We want to know at what share of S replaced by Se the gap between filled and empty levels of AgCSN (Pnnm) comes to 1.95 eV, give or take 0.01 eV. To find out, we run PBEsol+D3(BJ) in VASP 6.6.1. All structures used here were first relaxed with HSE06. You can pick from 0, 6.25, 12.5 and 25 %, and no other settings are possible for the runs.

At 0 %, our first calculation gives 2.11 eV. The first run used the setting at one end of the range, and its result was already too high. That leaves only the settings on one side, so the next run uses 12.5 %, which gives 2.04 eV. Fitting a straight line to the last two points gives about 28.6 %. The closest setting we can use is 25 %, with a result of 1.95 eV. That is close enough to 1.95 eV, and the search ends after three runs.